The target is a product of resistivity and mean free path of 19.5 ×10⁻¹⁶ Ω m², within 0.9 ×10⁻¹⁶ Ω m², among 13 crystals of space group I4mm that contain silicon. Each candidate is calculated in turn with PBEsol, using VASP.

The table lists the volume per atom for each candidate, known from earlier calculations.

```
candidate  volume per atom (Å³)
Ta2NbSiC2                  13.8
TiTa2SiC2                  13.4
LaRuSi3                    17.7
LaRhSi3                    17.6
TiTaNbSi3                  16.4
WSiGe                      14.1
LaIrSi3                    17.8
CaIrSi3                    17.1
LiLaSi3                    18.1
Ta2VSiC2                   13.0
ScIrSi3                    16.1
HfTaNbSi3                  17.2
NaIrSi3                    16.7
```

Earlier results for crystals of space group I4mm that contain silicon show that those with a larger volume per atom mostly have a smaller product of resistivity and mean free path. This guides the choice among the candidates.

1. The search opens with TiTaNbSi3, whose product of resistivity and mean free path comes out as 10.4 ×10⁻¹⁶ Ω m².
2. The value is below the target. A candidate with a smaller volume per atom, WSiGe at 14.1 Å³, gives 43.1 ×10⁻¹⁶ Ω m².
3. From a linear estimate the target lies near a volume per atom of 15.8 Å³. Among the candidates left, ScIrSi3 at 16.1 Å³ is closest. It returns 19.3 ×10⁻¹⁶ Ω m².

This crystal matches the target of 19.5 ×10⁻¹⁶ Ω m² and is the one that was looked for. The search ends after three runs.